The task is to find, among 15 crystals that contain tellurium, one with a density of states near the Fermi level of 0.12 states/eV per atom ± 0.02 states/eV per atom. Candidates are calculated one by one with optB86b-vdW in VASP 6.6.1. Before these calculations, all crystal structures had been relaxed with PBEsol.

The mean atomic mass of each candidate is already known:

| candidate | mean atomic mass (u) |
|---|---|
| MnTe (wurtzite) | 91 |
| MnCoTeC (Pmn2_1) | 63 |
| ZnSnTe2 (Cm) | 110 |
| GaTlTeSe (P4mm) | 120 |
| CdSnTe2 (R-3m) | 122 |
| CdPbTe2 (R-3m) | 144 |
| Hg2TeSe (R-3m) | 152 |
| MnCu2SnTe4 (I-42m) | 101 |
| CdTe (rock salt) | 120 |
| Zn2TeSe (R-3m) | 84 |
| PtSnTe2S2 (P2/m) | 106 |
| ZrWTe8 (P422) | 130 |
| Cd2TeSe (R-3m) | 108 |
| K2Sn2TeC (P3m1) | 76 |
| FeNiTe2 (P-3m1) | 92 |

The candidates are crystals that contain tellurium. In earlier results for such crystals, a higher mean atomic mass mostly went with a lower density of states near the Fermi level. This rule guides the search.

The first calculation, for ZrWTe8, gives 0.28 states/eV per atom.

Since this exceeds the target, the search moves to a higher mean atomic mass. CdPbTe2 has 144 u and gives 0.12 states/eV per atom.

This crystal matches the target. The search ends after two runs.